Which of 9 crystals that contain magnesium has a Debye temperature of 422.77 K, within 9.00 K? To answer this, candidates are calculated one after another with PBEsol in the unnamed code.

The mean atomic mass is already known for each candidate and is listed in the table below.

<table>
<tr><th>candidate</th><th>structure</th><th>mean atomic mass (u)</th></tr>
<tr><td>MgRh2O4</td><td>spinel</td><td>42</td></tr>
<tr><td>MgZn5Te6</td><td>Pmm2</td><td>93</td></tr>
<tr><td>Mg2Cd2TeS3</td><td>Cm</td><td>62</td></tr>
<tr><td>Mg2Zn2Te3Se</td><td>R3m</td><td>80</td></tr>
<tr><td>MgZnSiGeP4</td><td>I-4</td><td>39</td></tr>
<tr><td>Mg5Zn2O7</td><td>C2/m</td><td>26</td></tr>
<tr><td>MgPd2Pt5</td><td>I4/mmm</td><td>152</td></tr>
<tr><td>CaMg2ZnCd2O6</td><td>Cm</td><td>40</td></tr>
<tr><td>MgPt2W</td><td>P4/mmm</td><td>150</td></tr>
</table>

The choice was guided by earlier results for crystals that contain magnesium, among which those with a higher mean atomic mass mostly have a lower Debye temperature.

1. For the first candidate, MgZn5Te6, the result is 214.89 K.
2. This is too low, so a crystal with a lower mean atomic mass is next: CaMg2ZnCd2O6, whose mean atomic mass is 40 u. It gives 337.22 K.
3. Since the value is too low, the next candidate is Mg5Zn2O7, with a lower mean atomic mass of 26 u. Its result is 749.95 K.
4. A straight line through the last two results suggests a mean atomic mass near 37 u. Of those remaining, MgZnSiGeP4 (39 u) is closest, and it gives 427.68 K.

The search stopped here, since this crystal gives the required value within the tolerance.